Searching elemental crystals for a given product of resistivity and mean free path

We want to find, among 8 elemental crystals, a crystal with a product of resistivity and mean free path of 4.59 ×10⁻¹⁶ Ω m², allowing 0.20 ×10⁻¹⁶ Ω m² either way. The product of resistivity and mean free path is calculated one candidate after another with r2SCAN in VASP. We start from structures that had already been relaxed with PBE. From earlier calculations we have the Fermi velocity for each candidate. These values are shown below.

| candidate | structure | mean Fermi velocity (×10⁵ m/s) |
|---|---|---|
| Rb | bcc | 8.152 |
| Mo | bcc | 8.244 |
| Li | bcc | 9.168 |
| Ir | fcc | 7.916 |
| Ag | fcc | 14.541 |
| Au | bcc | 14.406 |
| Ru | fcc | 6.922 |
| In | I4/mmm | 15.273 |

To guide the choice, we use what earlier results for elemental crystals show, namely that a higher Fermi velocity usually comes with a larger product of resistivity and mean free path.

1. For Rb, our first candidate, the result is 25.64 ×10⁻¹⁶ Ω m².
2. We are above the target and therefore move to a lower Fermi velocity. For Ru, at 6.922 ×10⁵ m/s, we find 3.56 ×10⁻¹⁶ Ω m².
3. The straight line through the two latest results meets the target at a Fermi velocity of about 6.979 ×10⁵ m/s. Among the remaining crystals Ir, with 7.916 ×10⁵ m/s, is closest, and its result is 3.76 ×10⁻¹⁶ Ω m².

We now check whether any candidate remains worth computing. The results collected so far, interpreted through the rule that guided the search, indicate that the wanted crystal has a Fermi velocity between 7.916 ×10⁵ m/s and 8.152 ×10⁵ m/s. Among the untried candidates there is none with a Fermi velocity in that range, so the search for 4.59 ×10⁻¹⁶ Ω m² ends here after three runs. The closest value we reached was 3.76 ×10⁻¹⁶ Ω m², belonging to Ir.